This memo records a search for the pressure at which HgSe (zinc blende) reaches a density of 8.05 g/cm³, give or take 0.06 g/cm³. All runs use LDA in the unnamed plane-wave code. The settings open to me are -2, -1, 0, 2.1, 4.5, 9, 15, 22.5 and 30 GPa. Nothing in between can be run.

My first setting was 0 GPa, which gives 8.33 g/cm³. The value so far is too high. Since pressure raises the density, I moved to -1 GPa, which gave 8.18 g/cm³.

A straight line through the last two runs reaches the target at about -1.9 GPa. The nearest available setting is -2 GPa, which gives 8.02 g/cm³. The result is within tolerance of the target, so no further runs are needed. Total: three runs.